**Using share of As replaced by P to adjust the mean nearest-neighbour distance of AlGaIn2As4 (Pmm2)**

Calculations with PET-OMat-S in UPET 0.3.1 are used to answer one question: at which share of As replaced by P does AlGaIn2As4 (Pmm2) reach a mean nearest-neighbour distance of 2.501 Å, within 0.005 Å? Runs can only be made at 0, 25, 50, 75 and 100 %.

Our first run is at 100 %. It yields 2.444 Å. The opening run, at one extreme of the settings, fell short of the target. Because of this, only settings on one side are left. We try 75 % next and obtain 2.459 Å. Following the straight line through the last two runs leads to about 5 %. So the next run is at 0 %, which yields 2.547 Å. The last two runs define a straight line. It meets the target at about 39 %, so we take the nearest setting, 50 %. The result is 2.479 Å. From the last two points, a straight line predicts the target at roughly 34 %. At 25 %, the nearest available setting, we get 2.503 Å. That is close enough to 2.501 Å, and we can stop here.